The aim is to find the biaxial strain in the (001) plane at which La3InN (Pm-3m) has a maximum zone-centre phonon frequency without LO shift of 286.90 cm⁻¹, to within 2.00 cm⁻¹. Calculations use PET-OMat-S in UPET. The available settings are 0, +1.5, +3 and +4.5 %. No other settings can be run.

A first calculation at +3 % yields 311.37 cm⁻¹. This lies above the target. A second setting, 0 %, is tried to find the direction. The result is 285.94 cm⁻¹. That is close enough to 286.90 cm⁻¹. No further runs are needed.